Sought: the strain along [001] under uniaxial stress that gives In2O3 (Ia-3) a minimum direct gap of 0.84 eV ± 0.01 eV. Method: PBEsol. Program: VASP. Calculations are available only at 0, +1.5, +3 and +4.5 %.

An initial calculation at 0 % gives 1.02 eV. Run 1 was placed at a boundary setting and returned a value above the target. All remaining candidates lie on one side of it. The next run, at +3 %, returned 0.91 eV. The straight line through the previous two results meets the target at roughly +4.9 %, so the next run is at +4.5 %, the closest setting available. It gives 0.84 eV. This is within the tolerance of the target, and the search ends.